**Matching a set elastic constant C13 among crystals that contain oxygen**

The task is to find, among 10 crystals that contain oxygen, one whose elastic constant C13 is 40.30 GPa within 5.00 GPa. Calculations use PBE in SIESTA, one crystal at a time.

The table lists the volume per atom of every candidate, taken from earlier calculations.

```
candidate  structure  volume per atom (Å³)
CdCuO2         P-4m2                  12.2
ScIn3O6           R3                  13.1
Sc2BiBrO4     P4/mmm                  18.8
Ir3RuO8          R-3                   9.9
CaCuO2        P4/mmm                  12.2
HfO2        P4_2/nmc                  11.4
SrZnO2        P4/mmm                  14.4
NiO             R-3m                   9.2
KNbSO2          P4mm                  18.9
NbO2        P4_2/mnm                  12.0
```

Guide for crystals that contain oxygen, from earlier results: a larger volume per atom mostly comes with a lower elastic constant C13. Calculated first, ScIn3O6 has an elastic constant C13 of 98.74 GPa. That is too high, so a crystal with a larger volume per atom is next: SrZnO2, at 14.4 Å³. It gives 57.58 GPa. The result exceeds the target, so the search moves to a larger volume per atom: Sc2BiBrO4 (18.8 Å³) yields 53.12 GPa. Too high. Next comes KNbSO2, with a larger volume per atom of 18.9 Å³, giving 38.82 GPa. This crystal is the one looked for, found after four runs.